# Steering the band gap of Bi2Te3 (R-3m) with the strain along [11-20] under uniaxial stress

The band gap of Bi2Te3 (R-3m) should come to 0.220 eV, within 0.009 eV. The question is which strain along [11-20] under uniaxial stress achieves this, and LDA calculations in FLEUR settle it. A separate method, r2SCAN+D3(BJ), was used to relax the structures first. The calculations could be run only at -3, -1.5, 0, +1.5 and +3 %.

The search begins at −1.5 %, which gives 0.386 eV. The value is too high. One run cannot tell us the direction, so we try 0 % next. The result is 0.351 eV. The value moved toward the target but did not reach it. The next run, at +1.5 %, goes further. It gives 0.291 eV. By a linear estimate, the target lies near +3.3 %. The next run uses the closest setting, +3 %. It returns 0.215 eV. That counts as a match for 0.220 eV. The search stops after four runs.

Here are all the runs, in the order they were carried out.

```
strain (%)  band gap (eV)
−1.5                0.386
0                   0.351
1.5                 0.291
3                   0.215
```